The task in this exercise is to find the biaxial strain in the (0001) plane that brings the density of CuPt (P3m1) to 16.049 g/cm³, to within 0.020 g/cm³, using LDA as implemented in VASP. Calculations are available only at the following settings: 0, +0.75, +1.5 and +2.25 %.

We begin at 0 % and obtain 16.327 g/cm³. Physics tells us that stretching a crystal usually lowers its density. With the current value too high, the search moves to +0.75 %, which gives 16.191 g/cm³. A straight line through the last two runs reaches the target at about +1.53 %. The nearest available setting is +1.5 %, which gives 16.061 g/cm³. Since this result is within the tolerance of the target, no further run is needed.